The task is to identify, among 12 crystals that contain strontium, a crystal whose volume per atom equals 26.572 Å³ within 0.300 Å³. Calculations are performed with SevenNet-0 in SevenNet for one candidate at a time. Already available for every candidate is the mean atomic mass, listed in the following table.

```
candidate	structure	mean atomic mass (u)
SrZrAl2O6	R32	32.88
Sr3Hf2NbO9	P-3m1	57.12
SrCaSn2O6	P4/mmm	46.11
SrPb2F6	P-3m1	68.45
Sr3Hf2PbO9	P-3m1	64.74
SrZrS2F2	P4mm	46.83
Sr2HfPbO6	Amm2	65.69
SrZn2P2	P-3m1	56.07
SrNbO3	cubic perovskite	45.70
Sr2TeO	R-3m	79.71
SrCa3Zn2N4	Amm2	39.46
Sr2ZrNbO6	P4/mmm	45.54
```

Earlier results for crystals that contain strontium show that those with a higher mean atomic mass mostly also have a larger volume per atom, and this guides the choice of the next candidate. For SrPb2F6, with which the search opens, the result is 17.568 Å³. This is too low, so the next candidate should have a higher mean atomic mass. We choose Sr2TeO, whose mean atomic mass is 79.71 u, and obtain 26.580 Å³. This lies within the tolerance around the target of 26.572 Å³, so this crystal is the one sought, found after two runs.